# A crystal with a chosen Debye temperature among crystals that contain hafnium

The task is to find which of 13 crystals that contain hafnium has a Debye temperature of 312.90 K, within 10.00 K. The Debye temperature is calculated for one candidate at a time, with LDA in SIESTA. The table below gives the known mean atomic mass of each candidate.

| candidate | structure | mean atomic mass (u) |
|---|---|---|
| ZrHf3N4 | Pm-3m | 85.34 |
| HfTiB2 | P2_1/m | 61.99 |
| HfMoN2 | P-3m1 | 75.61 |
| HfIr2 | cubic Laves | 187.64 |
| Hf2CoPd | Heusler | 130.58 |
| SrHfCu10 | P6/mmm | 75.13 |
| HfTiC2 | P4/mmm | 62.59 |
| HfZn3 | Cu3Au type | 93.66 |
| HfTaGe2 | P4/mmm | 126.17 |
| Sc3Hf | P-6m2 | 78.34 |
| HfGeO4 | Cmmm | 52.52 |
| HfPtGe | half-Heusler | 148.73 |
| Hf3TaC4 | Pm-3m | 95.56 |

Among crystals that contain hafnium, a higher mean atomic mass mostly goes with a lower Debye temperature. Earlier results show this. The choice of candidate follows from it.

A first calculation for Hf3TaC4 gives 579.13 K. That is too high. The next candidate has a higher mean atomic mass. It is HfPtGe, with a mean atomic mass of 148.73 u. It gives 288.77 K. The last two results define a straight line. It reaches the target at a mean atomic mass of roughly 144.31 u. Hf2CoPd, at 130.58 u, is the nearest remaining crystal. It yields 217.80 K. For Hf2CoPd, the value went the wrong way. The rule of thumb failed here. The mean atomic mass alone does not decide. The search continues. Being below the target, this calls for a candidate with a lower mean atomic mass. HfTaGe2, at 126.17 u, gives 304.35 K. The match is found. The search ends here, after four runs.